For CdHgTeS (R3m), the density is to be brought to 6.65 g/cm³, within 0.02 g/cm³, by choosing the pressure. Calculations with CHGNet 0.3.0 in the chgnet package at different settings settle the question. Calculations are available only at 0, 0.5, 1 and 2 GPa, so the answer has to be chosen from among these settings.

Starting at 0 GPa, the result is 6.32 g/cm³. We know that pressure raises the density. With the value so far too low, this tells us to continue with 0.5 GPa, and that run yields 6.42 g/cm³.

On a straight line through the last two points, the target lies at about 1.65 GPa. The closest setting we can use is 2 GPa, and there the result is 6.64 g/cm³. This is within the tolerance, so the search ends here after three runs.